Question: which of 11 crystals that contain tungsten has a band gap of 2.10 eV, within 0.02 eV? We calculate the band gap one candidate at a time, using PBE0@PBE in GPAW. The geometries come from an earlier relaxation with rev-vdW-DF2. The table below gives the known mean atomic mass of each candidate.

```
candidate   structure  mean atomic mass (u)
HgWSeO6       P-42_1m                    62
WMoS4              Cc                    68
WMoTe4             Cc                   132
W4Te7Se          P3m1                   142
WMoTe4             Cm                   132
WMoS4           P-6m2                    68
WMoSe4             Cc                    99
W2TeSe3          P3m1                   122
WMo3Te6Se2      P-6m2                   116
WSe2         P6_3/mmc                   114
WMoS4            Pmma                    68
```

Earlier results for crystals that contain tungsten show a trend. Those with a higher mean atomic mass mostly have a smaller band gap. We use this to guide the choice.

First up is W2TeSe3, with a band gap of 1.91 eV. Since the value is too low, we look for a lower mean atomic mass. WSe2 has 114 u. It gives 2.05 eV. Too low. We move to a lower mean atomic mass and try WMoSe4 (99 u). The result is 2.05 eV. This is too low. So we pick a crystal with a lower mean atomic mass: WMoS4 (Cc), at 68 u. It gives 2.11 eV. This is the crystal the search was after. It took four runs to find it.